## Strain along [001] under uniaxial stress needed for a given band gap in SiO2 (Pna2_1)

Which strain along [001] under uniaxial stress gives SiO2 (Pna2_1) a band gap of 5.961 eV, within 0.004 eV? Runs with LAK in VASP settle it. The crystal structures were relaxed beforehand with PBEsol. The available settings are -0.8, 0, +0.8 and +1.6 %, and no others can be run.

The search starts at 0 %, with a result of 6.027 eV. The result is too high, and a single run cannot tell which way to move. At −0.8 % it is 6.046 eV. The last step moved away from the target, so the search turns to +0.8 % on the other side. It gives 6.005 eV. Still short of the target after a step in the right direction. At +1.6 % the result is 5.960 eV. This is within the tolerance of the target, so the search ends. Interpolation puts the exact value of 5.961 eV at about +1.582 %.